Runs with SevenNet-l3i5 in SevenNet 0.13.0 are used to find a crystal with a longitudinal speed of sound of 9.458 km/s, within 0.100 km/s. There are 13 crystals that contain carbon to choose from, and they are calculated one at a time.

The volume per atom of each candidate is known from earlier calculations. The table lists these values.

```json
[
  {"candidate": "Ta2NbC3 (P3)", "volume per atom (Å³)": 12.1},
  {"candidate": "Nb4CN3 (Pm-3m)", "volume per atom (Å³)": 11.1},
  {"candidate": "Mo2AlC (P-6m2)", "volume per atom (Å³)": 13.4},
  {"candidate": "TiTaNbC3 (I4mm)", "volume per atom (Å³)": 11.0},
  {"candidate": "HfWSiC (R3m)", "volume per atom (Å³)": 14.3},
  {"candidate": "NbWSi3C5 (P3m1)", "volume per atom (Å³)": 11.6},
  {"candidate": "Ta5Al2C3 (R-3m)", "volume per atom (Å³)": 13.9},
  {"candidate": "HfTaC2 (P4/mmm)", "volume per atom (Å³)": 11.8},
  {"candidate": "Zr2TaC2N (P-3m1)", "volume per atom (Å³)": 12.2},
  {"candidate": "TiTa2Mo2C5 (I4/mmm)", "volume per atom (Å³)": 10.7},
  {"candidate": "TiVC2 (Fd-3m)", "volume per atom (Å³)": 9.6},
  {"candidate": "Ti2WMoC4 (C2/m)", "volume per atom (Å³)": 10.3},
  {"candidate": "Si4Ge3SnC2 (Cm)", "volume per atom (Å³)": 17.6}
]
```

The choice of candidates is guided by earlier results. For crystals that contain carbon, those with a larger volume per atom mostly have a lower longitudinal speed of sound.

Candidate 1 is Ti2WMoC4, with a longitudinal speed of sound of 7.397 km/s. Too low a value calls for a smaller volume per atom. The next candidate is TiVC2, at 9.6 Å³. The result is 9.407 km/s. The result matches the target of 9.458 km/s within the tolerance. The search ends with this crystal.